## Solution: tuning the lattice parameter a of Ru (hcp) through the pressure

Here I determine the pressure at which Ru (hcp) reaches a lattice parameter a of 2.6702 Å, within 0.0010 Å, by calculation with PBEsol in ABINIT 10.8.3. Only the following settings can be computed: 0, 2, 4 and 8 GPa.

Starting at 0 GPa, I get 2.6913 Å. The result is too high. I know that pressure usually shortens the lattice parameters, so the next setting is 2 GPa. It gives 2.6860 Å. A linear estimate from the last two runs puts the target at about 8.0 GPa. I use the nearest setting, 8 GPa, and obtain 2.6708 Å. The result lies within the tolerance, and I end the search.

For reference, here are all the runs described above, in the order they were carried out.

```
pressure (GPa),a (Å)
0,2.6913
2,2.6860
8,2.6708
```